Out of 12 films that contain phosphorus, which one has an ionisation energy of 5.26 eV within 0.05 eV? Candidates are calculated one at a time with HSE06 in VASP to answer this. Before these calculations, all structures had been relaxed with PBE. Earlier calculations already give the band gap for every candidate, as listed here:

| candidate | crystal structure | film | band gap (eV) |
|---|---|---|---|
| Al4InAs2P3(010) | Cm | 6.0 Å | 1.14 |
| Al2GaAs2P(010) | Imm2 | 12.0 Å | 1.78 |
| Al3PN2(110) | Cmc2_1 | 10.1 Å | 3.15 |
| Al3SbAsP(010) | Imm2 | 4.1 Å | 2.10 |
| In2SbP(110) | – | 8 Å, Sb at the surface | 1.26 |
| B2SbP(110) | – | 8 Å, P at the surface | 0.76 |
| AlGaSbP(11-20) | P3m1 | 4.1 Å | 2.29 |
| YPb2BiP2S2(110) | – | 12 Å, Bi at the surface | 0.18 |
| GaIn2SbP2(11-20) | P3m1 | 8.5 Å | 1.53 |
| B6As2PN3(10-10) | P31m | 13.4 Å | 0.97 |
| In4BiSbP2(11-20) | – | 9 Å, Bi at the surface | 1.36 |
| In3As2P(11-20) | P3m1 | 8.6 Å | 1.56 |

In earlier results for films that contain phosphorus, those with a larger band gap have mostly had a higher ionisation energy as well, and this guides the choice here.

For the first candidate, In3As2P(11-20), the calculated ionisation energy is 5.42 eV. The result is too high, so a crystal whose band gap is smaller comes next. That is In4BiSbP2(11-20) (1.36 eV), which gives 4.94 eV. A straight line through the last two results puts the target at a band gap of about 1.49 eV. Of the remaining candidates, GaIn2SbP2(11-20) comes closest at 1.53 eV, and it gives 5.23 eV. That matches the target of 5.26 eV, and the search ends after three runs.